Here we search for the pressure that gives RuGe (P2_13) a density of 10.618 g/cm³, within 0.020 g/cm³, using SCAN in VASP 6.6.1. Keep in mind that runs can be done at 0, 2, 4 and 8 GPa and nowhere in between.

The first run, at 0 GPa, gives 10.254 g/cm³. Because pressure raises the density, a value that is too low points to 2 GPa. That run gives 10.346 g/cm³. From the last two runs, a linear estimate puts the target at about 7.9 GPa. At 8 GPa, the nearest available setting, the result is 10.630 g/cm³. This is within the tolerance, so the search stops here.